At which strain along [100] under uniaxial stress does the volume per atom of Mn2FeNi3 (Pmmm) come to 10.36 Å³, within 0.01 Å³? This is found out here by a series of calculations with PBEsol, carried out in VASP. Runs are restricted to a fixed set of settings, namely -3, -2, -1 and 0 %.

The first run is made at 0 %, and a value of 10.57 Å³ is obtained. So far the result is too high. It is known that stretching a crystal usually gives it more volume. Accordingly, −1 % is tried next, and 10.49 Å³ is obtained. By a linear estimate through the last two points, about −2.6 % would be needed. The run is therefore made at −3 %, the nearest available setting, and gives 10.36 Å³. The target is reached at −3 % with 10.36 Å³, and no further runs are needed.